## Locating, among films with (100) faces that contain chlorine, a crystal of given electron affinity

The question here is which of 8 films with (100) faces that contain chlorine has an electron affinity of 2.56 eV, to within 0.10 eV. I calculated the electron affinity of the candidates one after another with PBEsol, using the unnamed code. The mean nearest-neighbour distance of every candidate is known from earlier calculations and is given in the following table.

| candidate | crystal structure | film | mean nearest-neighbour distance (Å) |
|---|---|---|---|
| K2Na3Cl5(100) | I4/mmm | 4.2 Å | 2.74 |
| PbClF(100) | P4/nmm | 6.1 Å | 2.58 |
| Sr2FeClO3(100) | P4/nmm | 3.9 Å | 2.21 |
| SrBiClO2(100) | Cmcm | 11.4 Å | 2.36 |
| Na3LiAgBr2Cl3(100) | Imm2 | 7.9 Å | 2.60 |
| SrCl2(100) | Pnnm | 16.5 Å | 2.84 |
| Cs3Rb3IBr2Cl3(100) | Cmm2 | 8.7 Å | 3.42 |
| Si3SnCl(100) | – | 13 Å, H-capped, Cl at the surface | 2.30 |

Within films with (100) faces that contain chlorine, earlier calculations show that the electron affinity mostly moves against the mean nearest-neighbour distance, such that a larger mean nearest-neighbour distance means a smaller electron affinity. The search followed this trend. I began with Sr2FeClO3(100) and found an electron affinity of 3.88 eV. With the result too high, I selected Na3LiAgBr2Cl3(100), which has a larger mean nearest-neighbour distance of 2.60 Å. It yielded 3.13 eV. Drawing a straight line through the two most recent points, I expect the target at a mean nearest-neighbour distance of roughly 2.90 Å. I therefore calculated SrCl2(100), whose mean nearest-neighbour distance of 2.84 Å is the closest left, and obtained 2.52 eV. The crystal thus meets the criterion, and the search was complete after three runs.